I tried to determine the biaxial strain in the (100) plane at which ZrGe3O8 (C222) reaches a band gap of 4.441 eV, allowing a deviation of 0.009 eV. All runs were done with HSE06@PBE in GPAW 26.7.0. The crystal structures used here had already been relaxed with PBEsol. I could only run the calculations at -3, -2, -1 and 0 %.

I began with a run at 0 %, which gave 4.262 eV. I began with the extreme setting, but the value it gave was too low. All remaining settings lay on one side of it. With -1 % I obtained 4.337 eV. I drew a straight line through my last two results, which crosses the target near -2.4 %. The nearest setting available was -2 %, giving 4.398 eV. Using the last two runs for a linear estimate, I expected the target at roughly -2.7 %. At -3 %, the closest setting I had, the result was 4.440 eV. Since this lies within the tolerance, I took it as the final result and stopped.